Searching crystals that contain lead for a target band gap

Which of these 10 crystals that contain lead has a band gap of 1.18 eV, within 0.10 eV? I calculate the band gap one candidate at a time, with r2SCAN in GPAW. The geometries come from an earlier PBEsol relaxation.

I already have the mean atomic mass for each candidate. It is listed here:

| candidate | structure | mean atomic mass (u) |
|---|---|---|
| CdPbSe2 | R-3m | 119.39 |
| SnPbO3 | P4mm | 74.78 |
| SiGePbC | P3m1 | 79.98 |
| PbTiO3 | I4/m | 60.61 |
| SnPb2TeSe2 | Imm2 | 136.44 |
| BePbSeS | R3m | 81.81 |
| HfTiPb2O6 | I4/m | 73.68 |
| Pb4TeSeS2 | P3m1 | 137.44 |
| Y3PbC | Pm-3m | 97.19 |
| HgPbTeS | R3m | 141.86 |

For crystals that contain lead, I know from earlier results that the band gap is mostly smaller when the mean atomic mass is higher. I pick candidates accordingly. The first calculation, for SnPbO3, gives 1.97 eV. Too high. Moving to a higher mean atomic mass, the next choice is Y3PbC (97.19 u), which yields 0.00 eV. The last two results, joined by a straight line, point to a mean atomic mass of about 83.77 u. I pick BePbSeS, at 81.81 u, and get 1.15 eV. With 1.15 eV, BePbSeS meets the target. I needed three runs.